Target: mean nearest-neighbour distance of GaN (zinc blende) equal to 1.998 Å, tolerance 0.006 Å. Variable: share of Ga replaced by In. Method: PET-MAD-S 1.6. Program: UPET. Runs are available only at the following settings: 0, 25, 50, 75 and 100 %.

Run 1, at 0 %: 1.948 Å.
First run: boundary setting, value too low. Consequently only one direction is open. The next run, with 50 %, returns 2.016 Å.
Bracket: 0 % to 50 %. Next setting: 25 %. Result: 1.985 Å.
Between 25 % and 50 %, two neighbouring settings, the computed value passes through the target of 1.998 Å. Neither run lies within the tolerance, however. The nearest value, 1.985 Å, belongs to 25 %. A linear fit through both results reaches the target at about 35 %.